Calculations with PBEsol in SIESTA 5.4.2 serve to find the strain along [0001] under uniaxial stress that brings the maximum zone-centre phonon frequency without LO shift of AlCuO2 (P6_3/mmc) to 866 cm⁻¹, to within 2 cm⁻¹. Calculations are available only at -4.5, -3, -1.5 and 0 %, so the answer must be chosen from these settings.

At -4.5 %, the starting point, the result is 893 cm⁻¹. The value from the first run, made at a limiting setting, exceeds the target. The search therefore continues on the only side left, where -3 % gives 866 cm⁻¹. The target of 866 cm⁻¹ is thereby reached within the tolerance, after two runs in total.